**Searching crystals of three elements for a target entropy at 298 K**

Among 13 crystals of three elements, one with an entropy at 298 K of 20 J/(K·mol of atoms) (tolerance 1 J/(K·mol of atoms)) is wanted. Candidates are calculated singly with PBEsol in VASP.

Known values of volume per atom from earlier calculations are collected here for all candidates.

| candidate | structure | volume per atom (Å³) |
|---|---|---|
| InSbTe2 | R-3m | 30.8 |
| MgZnTe2 | P3m1 | 30.6 |
| CdSnSe2 | R-3m | 24.4 |
| Ga2HgTe4 | I-4 | 31.3 |
| Ga3BAs4 | P-43m | 20.2 |
| CaMg2Bi2 | P-3m1 | 29.5 |
| TaNbW2 | Pmmm | 16.5 |
| ZnAl3Rh4 | Im-3m | 13.1 |
| CaCd2As2 | P-3m1 | 23.5 |
| TaCo2Ir | P4/mmm | 12.7 |
| LaY3As4 | Pm-3m | 25.0 |
| ZrNb2B6 | R-3m | 9.4 |
| Be3CdTe4 | P-43m | 24.9 |

Earlier results for crystals of three elements show that those with a larger volume per atom mostly have a higher entropy at 298 K. This guides the choice of the next candidate. We start with CaMg2Bi2. Its entropy at 298 K comes out as 40 J/(K·mol of atoms). Above the target, so the search turns to a smaller volume per atom. TaNbW2, at 16.5 Å³, yields 33 J/(K·mol of atoms). Too high. The next candidate, ZrNb2B6, has a smaller volume per atom of 9.4 Å³ and gives 12 J/(K·mol of atoms). A straight line through the two latest results suggests a volume per atom of about 12.1 Å³. The next run is for TaCo2Ir, at 12.7 Å³, and gives 31 J/(K·mol of atoms). Status: no hit. The results collected so far and the search rule narrow the volume per atom of the wanted crystal to between 9.4 Å³ and 12.7 Å³. None of the candidates not yet run lies inside this window. The closest value was 12 J/(K·mol of atoms), for ZrNb2B6.